**Locating a chosen density among crystals of space group R-3m**

Among 14 crystals of space group R-3m, we look for one whose density comes to 6.69 g/cm³, allowing 0.30 g/cm³. The density is obtained with PBEsol in VASP, candidate by candidate.

The table below lists the mean atomic mass of each candidate, which is already known.

| candidate | mean atomic mass (u) |
|---|---|
| Ti2Ni3S2 | 47.99 |
| CsMnCl3 | 58.84 |
| Na6CS | 22.75 |
| Ni3Pb2O2 | 88.93 |
| VMn4Cr2W | 69.82 |
| AgSbS2 | 73.44 |
| Ti2N | 36.58 |
| CaSn4O8 | 49.45 |
| CoRuSi2Ge2 | 60.24 |
| Mg3ZnO4 | 25.29 |
| In2Fe3 | 79.43 |
| Fe2NiPt | 91.37 |
| Ge2Pb3S5 | 92.72 |
| SnPb4S5 | 110.78 |

Among crystals of space group R-3m, a higher mean atomic mass has mostly gone together with a higher density in earlier results, and the search makes use of this.

The search starts with SnPb4S5. Its density is 7.28 g/cm³. The result lies above the target. The next candidate therefore has a lower mean atomic mass, namely Ge2Pb3S5 at 92.72 u, and gives 6.73 g/cm³. Here the target of 6.69 g/cm³ is met, and the crystal in question has been found after two runs.